Which biaxial strain in the (001) plane puts the strain normal to the plane of VW (Cmmm) at 1.01 %, within 0.20 %? Calculations with MACE-MPA-0 in MACE 0.3.16 settle it. Runs are only available at -2, -1, +1 and +2 %.

A first run at +1 % gives -1.06 %. So far the result is too low. Because a crystal that is stretched in a plane usually gets thinner across it, the setting moves to -1 %, which gives 1.08 %. That meets the target of 1.01 % within the tolerance, so no further runs are needed.